The question addressed here is what biaxial strain in the (11-20) plane gives ZnGeO3 (R-3) a volume per atom of 9.57 Å³, allowing a deviation of 0.01 Å³. It is answered by calculations with PET-MAD-S 1.6 in UPET 0.3.1. Results can be obtained at -2.25, -1.5, -0.75 and 0 %, but not at intermediate or further settings.

The first run, at -0.75 %, gives 9.76 Å³.

So far the value is too high. It is known that stretching a crystal usually gives it more volume. The search therefore continues with -2.25 %, and the result is 9.57 Å³. At -2.25 %, the result of 9.57 Å³ is close enough to 9.57 Å³, and the search is complete.